The task was to find a crystal with an ionisation energy of 3.81 eV, within 0.20 eV, among 9 films with (0001) faces that contain oxygen. Calculations used PBE in SIESTA, one crystal after another.

The band gap of every candidate was already known from earlier calculations. Here they are.

\begin{tabular}{lrrr}
\hline
candidate & crystal structure & film & band gap (eV) \\
\hline
Sc2O3(0001) & – & 7 Å, O at the surface & 4.8 \\
Ga2O3(0001) & R-3c & 4.5 Å & 2.3 \\
Ga3InO6(0001) & – & 9 Å, In at the surface & 1.8 \\
LuGa3O6(0001) & – & 9 Å, Lu at the surface & 2.2 \\
SiO2(0001) & P3\_221 & 9.1 Å & 3.6 \\
Y2O3(0001) & R-3c & 7.6 Å & 3.1 \\
GaInO3(0001) & R-3 & 4.8 Å & 1.3 \\
Al2O3(0001) & R-3c & 6.6 Å & 5.0 \\
YOF(0001) & R-3m & 12.5 Å & 4.5 \\
\hline
\end{tabular}

Earlier results for films with (0001) faces that contain oxygen showed a pattern. Those with a larger band gap mostly had a higher ionisation energy. This guided the choice.

First came YOF(0001). Its ionisation energy was 6.09 eV.

The result was above the target. We chose Y2O3(0001), whose band gap was smaller at 3.1 eV. It gave 3.79 eV.

This crystal met the target of 3.81 eV. The search ended.